# The strain normal to the plane of AlAs (wurtzite) as the biaxial strain in the (0001) plane is varied

The task is to find the biaxial strain in the (0001) plane at which AlAs (wurtzite) has a strain normal to the plane of 1.500 %, to within 0.100 %, using calculations with PBE in GPAW 26.7.0. For this task, the runs have been set up at -3, -1.5, +1.5 and +3 % and at no other settings.

A first run at +1.5 % gives a value of -0.652 %.

Since the value is too low and a crystal that is stretched in a plane usually gets thinner across it, there is no need to test settings on the other side. The next run, at -3 %, produces 1.438 %. At -3 % the result of 1.438 % lies within the tolerance, and after two runs the search is complete.